This search goes through 11 crystals of three elements to find one whose minimum direct gap is 4.257 eV, within 0.100 eV. Candidates are run one at a time with PBE in VASP. Each candidate's mean atomic mass is known in advance. The values are:

\begin{tabular}{lr}
\hline
candidate & mean atomic mass (u) \\
\hline
Zn3SO2 (Cmc2\_1) & 43.37 \\
TiSi3O8 (P3m1) & 21.68 \\
ScTaO4 (C2/c) & 48.32 \\
Rb2Pd3Te4 (Fddd) & 111.18 \\
LiSbSe2 (R-3m) & 71.66 \\
MgGeP2 (I-42d) & 39.72 \\
ScAlO3 (R3) & 23.99 \\
TiPb3F10 (Pmmm) & 61.39 \\
K3Cd2Cl7 (I4/mmm) & 49.19 \\
NaNbO3 (Cmcm) & 32.78 \\
Si2SnSe6 (C2) & 72.08 \\
\hline
\end{tabular}

To choose the next candidate, the workflow relies on earlier results for crystals of three elements: in these, a higher mean atomic mass mostly comes with a smaller minimum direct gap.

First up is Si2SnSe6, with a result of 0.909 eV. The result is below the target. We move to a crystal with a lower mean atomic mass, TiSi3O8 at 21.68 u, and obtain 4.281 eV. This crystal therefore meets the target of 4.257 eV, and the search is complete after two runs.